### Screening of crystals of three elements by minimum direct gap

A crystal with a minimum direct gap of 2.9 eV (tolerance 0.3 eV) is sought among 8 crystals of three elements. Each candidate is calculated in turn, using G0W0@PBEsol in VASP. Relaxation of the structures had been done with PBEsol in advance. The mean atomic mass, already known, is listed for each candidate:

```
candidate                  mean atomic mass (u)
AlGa3P4 (P-4m2)                           45.01
RbMgF3 (cubic perovskite)                 33.35
LiAlO2 (R-3m)                             16.48
Na3ClO (Pm-3m)                            24.08
ZrCoBi (half-Heusler)                    119.71
SrBi2O6 (P-31m)                           66.84
Ca2ZnAs2 (I4/mmm)                         59.08
MgZn2O3 (I-4m2)                           33.84
```

In earlier results for crystals of three elements, the minimum direct gap is mostly smaller where the mean atomic mass is higher. This was taken as a guide for the search among crystals of three elements.

1. Starting with ZrCoBi, a minimum direct gap of 1.8 eV is obtained.
2. Too low. Next is SrBi2O6, whose mean atomic mass is lower (66.84 u). Result: 2.8 eV.

This result meets the target of 2.9 eV, so the crystal sought has been found, after two runs.